The target is a Fermi velocity of 6.99 ×10⁵ m/s for IrRu (P4/mmm), within 0.02 ×10⁵ m/s. I varied the biaxial strain in the (001) plane and calculated each setting with PBEsol in FLEUR MaX-R8.1. Any run would have to use one of 0, +0.75, +1.5 and +2.25 %.

At +0.75 %, the first result is 6.89 ×10⁵ m/s. This is too low. I needed a second point to see the direction. At +2.25 % I get 6.67 ×10⁵ m/s. A straight line through the last two runs reaches the target at about +0.07 %. The nearest available setting is 0 %, which gives 6.99 ×10⁵ m/s. This one is within the tolerance. The search is finished.